# Strain normal to the plane of Cr2GaAuO4 (C2/m) as a function of biaxial strain in the (001) plane

At which biaxial strain in the (001) plane does Cr2GaAuO4 (C2/m) reach a strain normal to the plane of 1.923 %, within 0.200 %? This is determined by calculations with PBEsol in the unnamed plane-wave code. Calculations are available only at -2, -1, +1 and +2 %.

The search starts at -1 %, which gives 0.937 %.

The current value is too low. Since a crystal that is stretched in a plane usually gets thinner across it, the next setting is -2 %, which gives 1.883 %.

With 1.883 % at -2 %, the target of 1.923 % is met after two runs.